For AlGa (R-3m), we look for the biaxial strain in the (10-10) plane at which the strain normal to the plane equals 4.864 % to within 0.500 %. Each run uses PBEsol in VASP. Only the settings -3, -1.5, +1.5 and +3 % can be computed, and the search is restricted to them.

The first run, at +3 %, gives -5.230 %. Setting +1.5 % is tried next and gives -1.800 %. The choice follows from the last result being too low, since a crystal that is stretched in a plane usually gets thinner across it. The straight line through the last two results meets the target at roughly -1.4 %. Running at the nearest setting, -1.5 %, gives 2.063 %. From the last two runs, a linear estimate gives -3.7 %. At -3 %, the closest available setting, the result is 5.110 %. This is within the tolerance, so the search stops here.